The aim is to find, among 12 point defects in crystals that contain sulfur, one with a change in volume per atom of 1.43 % to within 0.10 %. Candidates are calculated one after another using PBE+D3(BJ) in VASP.

Earlier calculations give the distance to the site's neighbours of each candidate, as listed below.

| candidate | crystal structure | defect | mean distance to neighbours (Å) |
|---|---|---|---|
| W2SeS3 | Pmn2_1 | Bi-doped, cell of 24 atoms | 2.876 |
| Mo2Se3S | P-6m2 | Cl-doped, cell of 36 atoms | 2.529 |
| ReMo3S8 | Pmm2 | As-doped, cell of 24 atoms | 2.538 |
| V2W2SeS7 | Pm | 14.3% Cl | 2.408 |
| Mo4TeSe3S4 | P3m1 | Ta-doped, cell of 36 atoms | 2.588 |
| TaMoSe3S | P3m1 | 16.7% As, +1% biaxial strain in the (0001) plane | 2.718 |
| PtSn2Se5S | Cm | 6.67% As | 2.650 |
| Sn4Te2Se5S | P3m1 | 16.7% Bi | 3.004 |
| LiTi3S6 | P-3m1 | Se-doped, cell of 30 atoms | 2.542 |
| TiSn2S6 | C2/m | Bi-doped, cell of 27 atoms | 2.735 |
| Mo4SeS7 | Pm | Re-doped, cell of 24 atoms | 2.392 |
| WMoTeS3 | P3m1 | Bi-doped, cell of 36 atoms | 2.904 |

Among point defects in crystals that contain sulfur, a larger distance to the site's neighbours has mostly gone with a larger change in volume per atom in earlier results. The choice of candidate follows this.

Calculation begins with Re-doped Mo4SeS7, which gives -0.65 %.

A larger distance to the site's neighbours is needed after this low result, and PtSn2Se5S with 6.67% As, at 2.650 Å, is calculated next, giving -2.35 %.

The result for PtSn2Se5S with 6.67% As moved away from the target, against the rule of thumb, so the distance to the site's neighbours is not all that determines the outcome. The search continues. A larger distance to the site's neighbours is needed after this low result, and Sn4Te2Se5S with 16.7% Bi, at 3.004 Å, is calculated next, giving 1.44 %.

The target is met by Sn4Te2Se5S with 16.7% Bi, which gives 1.44 %. In total, three runs were needed.